**Selecting among crystals of four elements by minimum direct gap**

The aim is to find, among 11 crystals of four elements, one whose minimum direct gap equals 4.1 eV within 0.2 eV. Candidates are calculated one at a time with G0W0@PBE, using VASP. The calculations start from structures previously relaxed with LDA. The mean atomic mass of each candidate is already known and is listed below.

```
candidate   structure  mean atomic mass (u)
Sc2AlInO6          R3                 32.77
ZnCdSeS          P3m1                 72.21
LaYAl2O6          R32                 37.78
YScAlN3          P3m1                 33.81
Sc2Al3GaN6       P3m1                 27.05
SrSc2TiO6          R3                 32.14
Al4GaInN6        P3m1                 31.38
YScInN3          P3m1                 48.45
AlGa2InS6          R3                 47.36
BaSrTi2O6      P4/mmm                 41.67
Mg2SiGeO6          R3                 24.53
```

Earlier results for crystals of four elements link a higher mean atomic mass to a smaller minimum direct gap in most cases, and the candidates are chosen accordingly. The calculation begins with Al4GaInN6 and yields 2.8 eV. To raise the result, we select Mg2SiGeO6, with a lower mean atomic mass of 24.53 u. Its value is 7.7 eV. Drawing a straight line through the last two points gives a mean atomic mass of about 29.56 u for the target. Sc2Al3GaN6, with 27.05 u, is the nearest of those left and gives 3.3 eV. No untried candidate has a mean atomic mass in the interval from 24.53 u to 27.05 u, which is where the results and the search rule locate the wanted crystal. The search therefore stops here. The nearest result was that of Sc2Al3GaN6, 3.3 eV.